This search runs through 14 crystals that contain tellurium, one PET-MAD-S 1.6 calculation in UPET 0.3.1 at a time, until a mean nearest-neighbour distance of 2.46 Å, within 0.05 Å, turns up. The search can draw on the mean atomic mass, known for all candidates and listed below.

```
candidate    structure  mean atomic mass (u)
Ta4AlTe4Se4      F-43m                   121
Pb4TeSe3           R3m                   149
HfTeH2O6           R-3                    40
YTe          rock salt                   108
GeAs2Te2S2       I-4m2                    77
Ge4TeSe2S5          Cm                    61
Hg2TeS            Fmmm                   140
Cu2SiTe3          Imm2                    90
Cd2Hg3Te4Se       Imm2                   142
Cs2TeI3Cl3        Fmm2                    98
ZnHgTeSe          Pmm2                   118
Na2AgAuTeSe       Pmm2                    93
HgSnTeSe          Ima2                   131
WTeSO9            P3m1                    41
```

Earlier data on crystals that contain tellurium suggest that the mean atomic mass and the mean nearest-neighbour distance rise together: a higher mean atomic mass mostly comes with a larger mean nearest-neighbour distance. The choice of candidates follows this.

We begin with Cs2TeI3Cl3, which gives 3.00 Å.

To bring the value down, we try WTeSO9, with a mean atomic mass of 41 u, which is lower. It returns 1.74 Å.

Drawing a straight line through the latest two points, we expect the target at a mean atomic mass of about 74 u. GeAs2Te2S2, with 77 u, is the nearest choice and returns 2.69 Å.

The last two results, joined by a straight line, suggest a mean atomic mass of about 68 u. Among those left, Ge4TeSe2S5 (61 u) fits best. Its result is 2.48 Å.

With that, the search finds its crystal and ends.